## Mean nearest-neighbour distance of Cs2IF (R-3m) as a function of pressure

For Cs2IF (R-3m), the pressure is varied until the calculated mean nearest-neighbour distance equals 3.194 Å within 0.010 Å. All runs use PBE in VASP. Calculations are available only at the following settings: 0, 1.5, 3, 4.5 and 6 GPa.

The search begins at 4.5 GPa, which gives 3.109 Å. The value so far is too low. Since pressure usually brings the atoms closer together, the next run uses 1.5 GPa, which gives 3.238 Å. From a straight line through the previous two points, the target should be reached at roughly 2.5 GPa. The next run, at 3 GPa, gives 3.164 Å. The neighbouring settings 1.5 GPa and 3 GPa give results on either side of 3.194 Å, and both miss the tolerance. The best available setting is therefore 3 GPa, with 3.164 Å. On a straight line between the two results, the target corresponds to about 2.4 GPa.